At what share of Mo replaced by V does the lattice parameter a of Mo (bcc) reach 2.9593 Å, to within 0.0090 Å? We answer this with calculations using PBEsol in VASP. In this exercise the calculations can be carried out only at the settings 0, 25, 50, 75 and 100 %, so the answer must be chosen from among these values.

The first run, at 75 %, gives 3.0002 Å.

That lies too high, but with only one result we cannot yet tell which way to move. A second run at 100 % gives 2.9597 Å.

This is within the tolerance of the target, so the search ends here.